Search over pressure for a set volume per atom of Ni3Cu3Sn2 (Pm)

The question is which pressure brings the volume per atom of Ni3Cu3Sn2 (Pm) to 13.244 Å³, within 0.040 Å³. Calculations with MACE-MPA-0 in MACE 0.3.16 answer it. Runs are possible only at 0, 2.5, 5 and 10 GPa.

First setting: 0 GPa. Result: 13.574 Å³. So far the result is too high. Since pressure lowers the volume per atom, the next setting is 2.5 GPa. It gave 13.335 Å³.

The value improved but still misses the target. The search moves on to 5 GPa and gets 13.121 Å³. The search ends without a match. The target of 13.244 Å³ lies between the results for 2.5 GPa and 5 GPa. Both results fall outside the tolerance. 2.5 GPa comes closest, with 13.335 Å³. Linear interpolation puts the target at about 3.6 GPa.